PBEsol calculations in VASP locate the share of La replaced by Y that gives LaAlO3 (cubic perovskite) a band gap of 2.815 eV, within 0.030 eV. The setup permits calculations at 0, 25, 50, 75 and 100 % and at no other settings.

A first calculation at 0 % returns 3.426 eV. The search opens at the extreme end of the range, and the result there is too high. That leaves settings on one side only. We run 25 % next and obtain 3.256 eV. From the last two runs, a linear estimate gives about 90 %. The closest setting is 100 %, and it gives 2.800 eV. That result meets the tolerance, and the search ends after three runs.